## Candidates from crystals that contain manganese for a given band gap

Goal: among 11 crystals that contain manganese, find one with a band gap of 4.7 eV (tolerance 0.1 eV). Each candidate is calculated separately in VASP 6.6.1 at the HSE03 level. The crystal structures were relaxed beforehand with PBE.

Candidates with their known mean atomic mass:

```
candidate	structure	mean atomic mass (u)
MnCdTe2	P3m1	105.6
MnF2	P4_2/mnm	31.0
MnSe	I-4m2	67.0
MnZnSO	P3m1	42.1
Mn2P2O7	C2/m	25.8
CaMnTe2	C2/m	87.6
MnHgS2	P3m1	79.9
MnHgTe2	P-4m2	127.7
V2Mn2O7	C2/m	29.4
MnSO4	Cmcm	25.2
VMn2PO7	Cm	27.6
```

Guide for the choice: in earlier results for crystals that contain manganese, a higher mean atomic mass mostly comes with a smaller band gap.

Starting with MnZnSO, the band gap comes out at 1.5 eV. To bring the value up, Mn2P2O7 is chosen (mean atomic mass 25.8 u, lower). Result: 4.2 eV. The result lies below the target. The next candidate therefore has a lower mean atomic mass: MnSO4, at 25.2 u, which gives 4.7 eV. This is the crystal that was looked for, so the search stops here.